This search covers 11 crystals that contain boron. The goal is a minimum direct gap of 1.34 eV within 0.20 eV, and we calculate candidates one at a time using r2SCAN in VASP 6.6.1. The geometries come from an earlier relaxation with PBE.

For every candidate, the mean atomic mass is known in advance. Here they are:

| candidate | mean atomic mass (u) |
|---|---|
| Li2ZrAlBO6 (R3m) | 21.72 |
| YAl4BN6 (P3m1) | 24.31 |
| AlBO3 (R-3c) | 17.16 |
| MgCdB4C4 (P2/m) | 22.80 |
| Ga3BSb4N8 (Pm) | 51.19 |
| B3PN2 (Imm2) | 15.24 |
| Ga3In4BN8 (Pm) | 49.46 |
| Al2Ga2BP5 (R3m) | 35.91 |
| Al3B3PN5 (P3m1) | 17.87 |
| ScBN2 (Cm) | 20.95 |
| Al3BN4 (P3m1) | 18.47 |

In earlier results for crystals that contain boron, the ones whose mean atomic mass is higher mostly have a minimum direct gap that is smaller, so the mean atomic mass is a useful guide here.

The search begins with Ga3BSb4N8. Its minimum direct gap is 0.89 eV. That is too low, so a crystal with a lower mean atomic mass is next: Ga3In4BN8, whose mean atomic mass is 49.46 u. It gives 0.66 eV. This time the rule of thumb did not hold: Ga3In4BN8 took us further from the target. So the mean atomic mass is not all that matters here. The search goes on. As the result falls short of the target, the next candidate should have a lower mean atomic mass. Al2Ga2BP5, at 35.91 u, is chosen and yields 1.00 eV. Following a straight line through the two latest results, we aim for a mean atomic mass of about 22.36 u. That points to MgCdB4C4 (22.80 u), which gives 1.25 eV. This crystal meets the requirement, which finishes the search after four runs.